To identify, among 10 crystals of three elements, a crystal with a maximum zone-centre phonon frequency without LO shift of 733.63 cm⁻¹ to within 20.00 cm⁻¹, PBEsol calculations in GPAW are carried out for one candidate after another.

Previous calculations provide the bulk modulus for all of the candidates. These values are given below.

| candidate | structure | bulk modulus (GPa) |
|---|---|---|
| InCuSe2 | P-4m2 | 63.95 |
| TiCoAs | half-Heusler | 181.92 |
| Ta2VN3 | P-62m | 333.18 |
| BaPd2P2 | I4/mmm | 107.62 |
| GaCuS2 | I-42d | 88.85 |
| Sr2PCl | R-3m | 34.21 |
| MgGeN2 | P3m1 | 140.25 |
| Zn4TeSe3 | P-43m | 61.57 |
| MgGeN2 | R3m | 140.82 |
| HfTeF2 | P4/mmm | 87.98 |

Earlier results for crystals of three elements show that those with a higher bulk modulus mostly have a higher maximum zone-centre phonon frequency without LO shift, and this guides the choice of candidate.

Starting with Zn4TeSe3, one obtains a maximum zone-centre phonon frequency without LO shift of 206.00 cm⁻¹. Being too low, the result points towards a higher bulk modulus. The choice falls on TiCoAs (181.92 GPa), which gives 295.47 cm⁻¹. To raise the result, a candidate with a higher bulk modulus is needed, and Ta2VN3 (333.18 GPa) is calculated next, giving 722.25 cm⁻¹. This is the crystal that was sought, and the search ends after three runs.